**Worked solution: a target density of states near the Fermi level among films with (100) faces that contain molybdenum**

Problem: which of 10 films with (100) faces that contain molybdenum has a density of states near the Fermi level of 1.022 states/eV per atom, within 0.010 states/eV per atom? I calculate the density of states near the Fermi level with PBEsol in SIESTA, one candidate at a time. I start from the mean nearest-neighbour distances found in earlier calculations, listed here for each candidate.

| candidate | crystal structure | film | mean nearest-neighbour distance (Å) |
|---|---|---|---|
| CoW3Mo(100) | – | 13 Å, Co at the surface | 2.521 |
| NbMo(100) | P2/m | 9.3 Å | 2.619 |
| NbW2Mo2(100) | – | 13 Å, Nb at the surface | 2.671 |
| RuW3Mo(100) | – | 13 Å, Ru at the surface | 2.604 |
| TaWMo(100) | Fmm2 | 8.0 Å | 2.608 |
| NiRuMo(100) | C2/m | 9.3 Å | 2.489 |
| W4Mo(100) | – | 13 Å, W at the surface | 2.626 |
| NbW3Mo(100) | – | 13 Å, Nb at the surface | 2.673 |
| CoW2Mo2(100) | – | 13 Å, Co at the surface | 2.515 |
| W2Mo3(100) | – | 13 Å, Mo at the surface | 2.622 |

I choose using a trend from earlier results for films with (100) faces that contain molybdenum: where the mean nearest-neighbour distance is larger, the density of states near the Fermi level is mostly lower.

1. For W2Mo3(100), my first candidate, I obtain 0.742 states/eV per atom.
2. Too low. I move to a smaller mean nearest-neighbour distance and choose NiRuMo(100) (2.489 Å), which gives 1.026 states/eV per atom.

The result is within the tolerance, so this is the crystal I wanted.